Among 12 films with (001) faces that contain fluorine, which has an electron affinity of 2.4 eV? We accept a deviation of 0.1 eV. The electron affinity comes from PBE calculations in GPAW 26.7.0, one candidate at a time.

From earlier calculations, the candidates have these band gaps:

```
candidate       crystal structure                     film  band gap (eV)
Rb2K3F5(001)                    –  14 Å, Rb at the surface           4.71
BaF2(001)                    Pnma                   12.0 Å           5.83
Na3HF2(001)                  C2/m                    6.3 Å           4.03
K3Ag2F5(001)                    –  14 Å, Ag at the surface           1.68
MgF2(001)                    Pa-3                   10.0 Å           5.45
NaF(001)                rock salt                    4.7 Å           5.50
Cs2CdF4(001)               I4/mmm                    7.4 Å           3.96
HfNF(001)                     P-1                   10.6 Å           2.25
SnF2(001)                P4_12_12                   19.3 Å           3.30
NaMnF4(001)                P2_1/c                   11.2 Å           1.53
Rb3B3H8F4(001)                  –   10 Å, F at the surface           5.25
KF(001)                         –   14 Å, K at the surface           5.17
```

A guide for films with (001) faces that contain fluorine: when the band gap is larger, the electron affinity is mostly smaller. Earlier results show this.

We start with KF(001), which gives 0.8 eV. Since the value is too low, the next candidate has a smaller band gap. That is SnF2(001), with 3.30 eV. Its result is 2.4 eV. SnF2(001) meets the target with 2.4 eV, after two runs.